## Screening crystals that contain zirconium by formation energy

We look for a formation energy of -3.0028 eV/atom, within 0.1000 eV/atom, among 13 crystals that contain zirconium. One crystal is calculated at a time. The method is PBEsol, and the program is VASP.

The table below lists the volume per atom of each candidate. These values come from earlier calculations.

| candidate | structure | volume per atom (Å³) |
|---|---|---|
| ZrVSi2 | Pmc2_1 | 15.25 |
| ZrHfVO6 | P3m1 | 10.02 |
| Zr2SeS | Imm2 | 18.39 |
| Zr4NbC3N2 | Imm2 | 12.03 |
| ZrTaSi4 | P2 | 15.21 |
| Zr2Si | I4/mcm | 18.87 |
| Sr2ZrHfP4 | Imma | 21.82 |
| Zr3TiO8 | P-43m | 10.77 |
| ZrTi3N4 | I4/mmm | 10.03 |
| Zr4As4C | I4/mmm | 25.78 |
| ZrTa6C7 | C2/m | 11.18 |
| EuZrSO2 | P4/mmm | 17.20 |
| Sc2ZrHf5N2 | Amm2 | 18.02 |

Candidates are chosen with one trend in mind. In earlier results for crystals that contain zirconium, those with a larger volume per atom mostly show a higher formation energy.

For Sr2ZrHfP4, the first candidate, the formation energy is -1.1033 eV/atom. This lies above the target. Next is Zr4NbC3N2, whose volume per atom is smaller, at 12.03 Å³. Its result is -1.2956 eV/atom. The value is too high. The next crystal, ZrHfVO6, has a smaller volume per atom of 10.02 Å³. The result is -3.0628 eV/atom. This crystal reaches -3.0028 eV/atom within the tolerance. The search stops here.